Which of these 15 crystals of the CsCl type reaches a net spin moment per atom of 0.774 μB, to within 0.080 μB? To find out, we run LDA calculations in FLEUR, one crystal after another. The geometries going into these calculations come from a prior relaxation with PBE.

For reference, the candidates and their densities of states near the Fermi level from earlier calculations are:

<table>
<tr><th>candidate</th><th>DOS within 0.2 eV of the Fermi level (states/eV per atom)</th></tr>
<tr><td>TiAg</td><td>1.50</td></tr>
<tr><td>VFe</td><td>1.51</td></tr>
<tr><td>CoRh</td><td>1.97</td></tr>
<tr><td>MnAu</td><td>0.72</td></tr>
<tr><td>MnRu</td><td>0.73</td></tr>
<tr><td>CoRu</td><td>1.90</td></tr>
<tr><td>BeCo</td><td>1.06</td></tr>
<tr><td>CoAg</td><td>1.29</td></tr>
<tr><td>MnFe</td><td>1.26</td></tr>
<tr><td>FeRu</td><td>1.41</td></tr>
<tr><td>FeRh</td><td>1.15</td></tr>
<tr><td>VRu</td><td>1.63</td></tr>
<tr><td>FeCo</td><td>0.86</td></tr>
<tr><td>MnRh</td><td>0.84</td></tr>
<tr><td>FeNi</td><td>1.71</td></tr>
</table>

Among crystals of the CsCl type, a higher density of states near the Fermi level has mostly gone with a smaller net spin moment per atom in earlier results, and the search uses this to choose candidates. The first candidate is FeRh, and its net spin moment per atom comes out at 2.077 μB. The result is above the target. Next is CoRu, whose density of states near the Fermi level is higher at 1.90 states/eV per atom, and it comes out at 0.755 μB. Since the value is within the tolerance, this is the crystal the search was meant to find.